The aim is to find the pressure at which Al (fcc) has a shear modulus of 46.5 GPa (within 1.0 GPa), using PBEsol calculations carried out with VASP. Only the settings 0, 3, 6 and 12 GPa were accessible in the calculations.

The search begins at 0 GPa, where the result is 34.8 GPa. The first run was made at one end of the available range, and its result was too low. Only settings on one side of it therefore remain, and the next run uses 6 GPa, which gives 46.9 GPa. The result meets the target of 46.5 GPa within the tolerance, which ends the search.